At which share of Al replaced by In does AlFeCo2 (Heusler) reach a lattice parameter c of 5.84 Å, within 0.01 Å? We settle this with PBEsol calculations done in VASP 6.6.1. Only the settings 0, 33.3, 66.7 and 100 % are available for runs.

At 0 %, the starting point, the result is 5.63 Å. The first run already used the setting at the end of the range, and its value came out too low. Only settings on one side remain, so the next run used 66.7 %, which gave 5.83 Å. The value is within the tolerance, and we stopped the search at this point, after two runs in total.